We want a volume per atom of 33.981 Å³ for Sr (fcc), within 0.900 Å³. The setting to change is the share of Sr replaced by Pb. All runs are r2SCAN calculations in GPAW. The available settings are 0, 37.5, 50, 75 and 100 %. Runs at any other setting are not possible.

The first run, at 37.5 %, gives 36.492 Å³.

The result is too high, and one run cannot tell us which way to move. At 0 % we get 56.777 Å³.

We moved the wrong way. At 50 %, on the other side, we get 33.710 Å³.

The result lies within the tolerance of the target value. We stop.

If we interpolate between the runs, we get 33.981 Å³ exactly at about 48.8 %.

Each run is shown below, in the order in which it was made.

```
share replaced (%),volume per atom (Å³)
37.5,36.492
0,56.777
50,33.710
```